**The density of TiH2 (fluorite) as a function of pressure**

This section follows a search for the pressure at which the density of TiH2 (fluorite) equals 3.957 g/cm³ within 0.009 g/cm³, using PET-OMAD-S in UPET. We cannot choose the setting freely, because runs are possible only at 0, 2, 4 and 6 GPa.

At 2 GPa, the starting point, the result is 4.023 g/cm³.

As pressure raises the density, and the present value is too high, the search moves towards 0 GPa. With this setting we obtain 3.958 g/cm³.

This result is close enough to the target of 3.957 g/cm³, and the search stops after two runs.